This search looks for the pressure that gives TiSnN2 (R-3m) a mean nearest-neighbour distance of 2.174 Å ± 0.002 Å. The runs are made with PBEsol in VASP 6.6.1. Results can be obtained at 0, 5, 10 and 15 GPa only.

A first calculation at 0 GPa yields 2.209 Å.

So far the value is too high. It is known that pressure usually brings the atoms closer together. This points to 10 GPa as the next setting. The result is 2.175 Å. This lies within the tolerance. The search ends after two runs.